Aim of this series: pick out, from 11 crystals that contain titanium, a crystal with a formation energy of -3.5375 eV/atom within 0.1000 eV/atom, calculating one candidate at a time with optB88-vdW in SIESTA.

For each candidate the mean nearest-neighbour distance had been calculated before. The table gives these values.

\begin{tabular}{lrr}
\hline
candidate & structure & mean nearest-neighbour distance (Å) \\
\hline
HfTiCN & P4/mmm & 2.2252 \\
HfTiSiGe & P2\_1/m & 2.5834 \\
TiPt3 & Cu3Au type & 2.7949 \\
Ti2AlCu & Pmmm & 2.5920 \\
HfTiO4 & I4\_1/a & 1.9073 \\
TiGe2 & I4/mmm & 2.7667 \\
TiNiSiGe & Pmn2\_1 & 2.4224 \\
CaTiO3 & R-3 & 1.9707 \\
ZrTi3O8 & C2/m & 1.9774 \\
ScTi2CuO6 & I-42m & 2.0167 \\
Ba3Hf2TiO9 & P-3m1 & 2.2153 \\
\hline
\end{tabular}

Earlier results for crystals that contain titanium showed that those with a larger mean nearest-neighbour distance mostly had a higher formation energy. This guided the choice of candidates.

The first crystal calculated was ScTi2CuO6, with a result of -2.9244 eV/atom. Since the value was too high, the next candidate needed a smaller mean nearest-neighbour distance. HfTiO4, at 1.9073 Å, was run and gave -3.6540 eV/atom. Linear estimate from the last two results: target at a mean nearest-neighbour distance of about 1.9248 Å. Closest remaining candidate was CaTiO3 (1.9707 Å). Result: -3.5462 eV/atom. Its result lay within the tolerance, so this was the crystal looked for. The search ended after three runs.